Among 12 crystals of space group C2, one with a density of states near the Fermi level of 0.391 states/eV per atom (within 0.007 states/eV per atom) is sought. Candidates are calculated one after the other with PBE in VASP. All structures were relaxed with PBEsol before these calculations were carried out.

For each candidate, the mean atomic mass is already available:

```
candidate   mean atomic mass (u)
TiNbSi2Ge2                 57.03
NiAuSn6Bi2                138.59
Ti2Si3Ge                   42.10
TaSiGe                     93.89
VCrP8                      35.07
TaCrP8                     48.07
TiTaSi2Ge2                 71.71
NbW2CN2                    83.44
TaAlAs                     94.28
ZrTiSi2Ge2                 56.75
Hf2Si3Ge                   85.64
TaGaAs                    108.53
```

The choice was guided by a trend seen in earlier results for crystals of space group C2: a higher mean atomic mass mostly comes with a higher density of states near the Fermi level. TaAlAs was calculated first and gives 0.482 states/eV per atom. The value is too high. A candidate with a lower mean atomic mass, TiNbSi2Ge2 at 57.03 u, was calculated next and yields 0.282 states/eV per atom. The linear estimate based on the last two points gives a mean atomic mass of about 77.33 u. Among the candidates not yet calculated, TiTaSi2Ge2 is closest at 71.71 u. It gives 0.284 states/eV per atom. To bring the result up, TaSiGe was tried, having a higher mean atomic mass of 93.89 u. It gives 0.389 states/eV per atom. This crystal meets the tolerance and is the one that was looked for.